Which of 11 crystals that contain iron has a density of 6.94 g/cm³, within 0.10 g/cm³? We calculate the density one candidate at a time with PBE+D3(BJ) in VASP.

Each candidate's mean atomic mass is known beforehand and given below.

```
candidate,mean atomic mass (u)
TaFeS4 (P3m1),61
FeSbS4 (P3m1),51
Fe4AsPCl2 (P4mm),50
FeNiO4 (R-3m),30
Mn2FeO6 (Cmce),29
TaFeS4 (P-6m2),61
FeRuTeC (Pmn2_1),74
Fe4Te3Se (P4mm),86
VFeTe2S2 (Cm),71
FeCuPCl (Pmm2),46
Fe4Te3S (P4mm),80
```

For crystals that contain iron, earlier results mostly pair a higher mean atomic mass with a higher density. Candidates are picked with this in mind.

1. A first run on Mn2FeO6 yields 4.44 g/cm³.
2. The value lies below the target. Next is VFeTe2S2, whose mean atomic mass of 71 u is higher, and it gives 6.25 g/cm³.
3. Below target, so we choose a higher mean atomic mass. Fe4Te3S (P4mm) (80 u) gives 6.83 g/cm³.
4. A straight line through the last two results puts the target at a mean atomic mass of about 82 u. Of the candidates left, Fe4Te3Se comes nearest with 86 u, and it gives 7.26 g/cm³.

Of all the crystals tried in four runs, Fe4Te3S (P4mm) came closest, at 6.83 g/cm³. The results and the rule guiding the search point to a mean atomic mass between 80 u and 86 u for the wanted crystal, yet no untried candidate lies in that window, so the search stops without a match.